**Tuning the mean nearest-neighbour distance of LaLuAl2O6 (P4/mmm) by pressure**

Calculations with r2SCAN in VASP 6.6.1 were used to locate the pressure at which the mean nearest-neighbour distance of LaLuAl2O6 (P4/mmm) came to 1.977 Å, within 0.003 Å. Only the settings 0, 3, 6 and 12 GPa were available for the calculations.

The search began at 6 GPa, which gave 1.984 Å. The next step followed from the fact that pressure usually brings the atoms closer together. Given that the value so far was too high, 12 GPa was evaluated and produced 1.969 Å. Although the target of 1.977 Å lay between the results for the neighbouring settings 6 GPa and 12 GPa, neither was within the tolerance, and the search therefore found no suitable setting. The best result was 1.984 Å, for 6 GPa. Interpolating linearly between the two gave an estimate of about 8.8 GPa.